Searching over the pressure for a target net spin moment per atom in VGa3 (Pm-3n)

Here the aim is to adjust the pressure until the net spin moment per atom of VGa3 (Pm-3n) comes within 0.003 μB of 0.103 μB. Each run is a calculation with PBE in ABINIT 10.8.3. These calculations start from crystal structures that had been relaxed with PBEsol. It should be kept in mind that runs are possible at 0, 10, 15 and 20 GPa and at no other settings.

Our starting point is 0 GPa, which gives 0.528 μB. Since the first run sat at the edge of the available settings and its value was too high, the remaining settings all lie on one side. Of these, 10 GPa is tried next and gives 0.120 μB. We moved the right way, but not far enough. The next run is therefore at 15 GPa, further on, and gives 0.111 μB. The last two runs define a straight line, which crosses the target at approximately 19.4 GPa. At the nearest available setting, 20 GPa, we obtain 0.104 μB. This is within the tolerance of the target, so the search ends here after four runs.

The table below lists all the runs described above, in the order in which they were carried out.

| pressure (GPa) | net moment per atom (μB) |
|---|---|
| 0 | 0.528 |
| 10 | 0.120 |
| 15 | 0.111 |
| 20 | 0.104 |